### Searching crystals that contain titanium for a target basal-plane phonon-limited resistivity at 300 K

Among 10 crystals that contain titanium, we look for one with a basal-plane phonon-limited resistivity at 300 K of 39.74 μΩ cm ± 2.00 μΩ cm. Candidates are calculated one by one with PBEsol in the unnamed code. The table lists the Drude plasma energy of each candidate, taken from earlier calculations.

```
candidate,Drude plasma energy (eV)
Ti3MoGe2 (P-3m1),3.379
Ti2N (rutile),3.945
Ti3MoSi2 (P-3m1),3.392
TiN (P6_3/mmc),5.637
Ti3CN2 (P-3m1),6.614
TiVAs (P4/nmm),3.061
TiVN (P4/nmm),4.830
Ti3Cu2Mo (P-3m1),3.803
Sc2TiN3 (P-3m1),4.518
TiN (NiAs type),4.607
```

Earlier results for crystals that contain titanium show that those with a higher Drude plasma energy mostly have a lower basal-plane phonon-limited resistivity at 300 K. This guides the choice. Sc2TiN3 is calculated first and gives 16.80 μΩ cm. This is too low, so the next candidate has a lower Drude plasma energy: Ti3MoSi2, at 3.392 eV. It gives 73.92 μΩ cm. A linear estimate from the last two results places the target near a Drude plasma energy of 4.066 eV. The closest candidate left is Ti2N, at 3.945 eV, which yields 32.16 μΩ cm. A straight line through the last two results puts the target at a Drude plasma energy of about 3.845 eV. Of the remaining candidates, Ti3Cu2Mo comes nearest (3.803 eV) and gives 39.75 μΩ cm. This crystal is the one that was looked for, so the search ends after four runs.